A target effective hole mass among crystals with the zinc-blende structure

Target: an effective hole mass of 0.404 mₑ, within 0.007 mₑ, among 9 crystals with the zinc-blende structure. Candidates are computed in turn with GLLB-SC in GPAW. The structures were relaxed beforehand with PBEsol, a different method. Each candidate's band gap, taken from earlier calculations:

| candidate | band gap (eV) |
|---|---|
| GeC | 2.657 |
| CdS | 2.359 |
| ZnS | 3.745 |
| ZnTe | 2.096 |
| AlP | 2.767 |
| BP | 1.810 |
| BeTe | 3.069 |
| CdSe | 1.445 |
| CdTe | 1.457 |

Since a larger band gap has mostly meant a larger effective hole mass for crystals with the zinc-blende structure in earlier results, the next candidate is picked by its band gap.

ZnTe comes first. Its effective hole mass is 0.214 mₑ.

To go up, the next choice is ZnS, whose band gap of 3.745 eV is larger. It gives 0.406 mₑ.

This crystal fits the target, so the search stops here.